**Density of GaInAs2 (P-4m2) as a function of pressure**

At which pressure does the density of GaInAs2 (P-4m2) reach 5.558 g/cm³, within 0.020 g/cm³? Calculations with revTPSS in VASP 6.6.1 answer this. Calculations can be done for 0, 1.5, 3, 4.5 and 6 GPa and for no other setting.

A run at 0 GPa comes first. It gives 5.412 g/cm³. So far the result is too low. Since pressure raises the density, the next run uses 3 GPa. The result is 5.664 g/cm³. By a linear estimate, the target lies at about 1.7 GPa. The next run is at 1.5 GPa, the nearest available setting. It yields 5.545 g/cm³. The result lies within the tolerance. No further runs are needed.